## Target refractive index among crystals that contain zinc

PBEsol calculations in the unnamed code, one candidate at a time, seek a refractive index of 2.20 (within 0.02) among 11 crystals that contain zinc. The band gap of each candidate is known from earlier calculations:

```
candidate  structure  band gap (eV)
MgZn3Se4        P3m1           1.41
ZnCN2           R-3m           2.00
ZnGa2SiN4      I-42m           2.50
La2ZnSiO6        R-3           4.16
ZnAlAsSe         R3m           1.34
MgZnTe2        P-4m2           1.53
HfZn2SiO6         R3           3.44
ZnCdC2O6         R-3           3.28
MgZnIn4O8      F-43m           1.57
Zn2AlCuS4      I-42m           1.70
MgZn3C4N8       R-3m           1.92
```

For crystals that contain zinc, earlier results link a larger band gap mostly to a lower refractive index. The search uses this to choose candidates.

The first candidate is MgZn3Se4, with a refractive index of 2.58. This is too high, so a crystal with a larger band gap comes next: ZnGa2SiN4, with 2.50 eV. It gives 2.36. By a straight line through the last two results, the target lies at a band gap of about 3.29 eV. ZnCdC2O6 (3.28 eV) is nearest and yields 1.86. Band gap of the wanted crystal, as inferred from the results and the search rule: between 2.50 eV and 3.28 eV. No untried candidate lies in this range, so the search stops here. The closest value, 2.36, belongs to ZnGa2SiN4.